## Finding the biaxial strain in the (0001) plane that gives Ba4Ta2O9 (P6_3/m) a chosen mean nearest-neighbour distance

The goal is to find the biaxial strain in the (0001) plane that gives Ba4Ta2O9 (P6_3/m) a mean nearest-neighbour distance of 2.151 Å, within 0.001 Å. Calculations with PBEsol in the unnamed code are used for this. We were limited to runs at -2.4, -1.2, 0, +1.2 and +2.4 %.

The search begins at 0 %. Here the result is 2.144 Å. So far the result is too low. Since stretching a crystal usually moves its atoms apart, the next setting should be +1.2 %. The run with +1.2 % gives 2.147 Å.

A linear estimate from the last two runs puts the target near +2.8 %. The closest setting I can use is +2.4 %. The result there is 2.151 Å. This result is within the tolerance of the target. The search ends here.